## Finding the thickness of a film with (11-20) faces at which MgTe (wurtzite) reaches a target minimum direct gap

For MgTe (wurtzite), we look for the thickness of a film with (11-20) faces that gives a minimum direct gap of 4.112 eV within 0.005 eV. Each run is a calculation with PBE0@PBE in GPAW. Structural relaxation was carried out beforehand, with r2SCAN. Runs are available at 6.8, 9.1, 11.4 and 13.7 Å and at no other settings.

The first run, at 9.1 Å, gives 4.164 eV. The result exceeds the target. With only one run, the direction is not yet known, so 13.7 Å is tried next, giving 4.077 eV.

As the target lies between the values found at 9.1 Å and 13.7 Å, the next calculation uses 11.4 Å. It gives 4.110 eV. The result falls within the tolerance, and the search stops after three runs.